## Search among crystals that contain tin for a given effective hole mass

I searched 9 crystals that contain tin for an effective hole mass of 1.259 mₑ within 0.030 mₑ. The effective hole mass of each candidate was computed individually with LDA (VWN) in FLEUR MaX-R8.1. The crystal structures were relaxed beforehand with a different method, rev-vdW-DF2. The band gap of each candidate is known from earlier calculations and is listed in the following table.

| candidate | structure | band gap (eV) |
|---|---|---|
| Sn4SeS3 | Pm | 0.62 |
| GeSnS2 | Pmn2_1 | 0.69 |
| Ge3SnSe4 | Pm | 0.54 |
| ZrSnS4 | P-3m1 | 0.69 |
| GeSnTeSe | P2_1/m | 0.39 |
| SnPbI4 | R-3m | 1.78 |
| ZnSnO2 | P2_1/m | 1.10 |
| GeSnTeS | R3m | 0.33 |
| GeSnO2 | P4/nmm | 0.87 |

Earlier results for crystals that contain tin show that those with a larger band gap mostly have a larger effective hole mass, and I used this to guide the choice.

1. A first calculation for GeSnO2 gave 1.096 mₑ.
2. The value was too low. ZnSnO2 has a larger band gap (1.10 eV) and gave 1.278 mₑ.

That places the crystal within the tolerance, and the search among the candidates ended there.